To find the biaxial strain in the (010) plane that brings the volume per atom of SnO2 (Pbcn) to 11.70 Å³ within 0.03 Å³, runs with rigid-ion Morse in LAMMPS are made at several settings. Runs could be performed at -2, -1, 0, +1 and +2 % and at no other settings.

To begin with, a run at 0 % gives 11.85 Å³.

Here the value was too high, and stretching a crystal usually gives it more volume. The next setting chosen on that basis was -2 %, giving 11.58 Å³.

On a straight line through the two latest results, the target falls at about -1.1 %, and the run at -1 %, the nearest available setting, gives 11.71 Å³.

That result is within the tolerance, and no further runs were needed.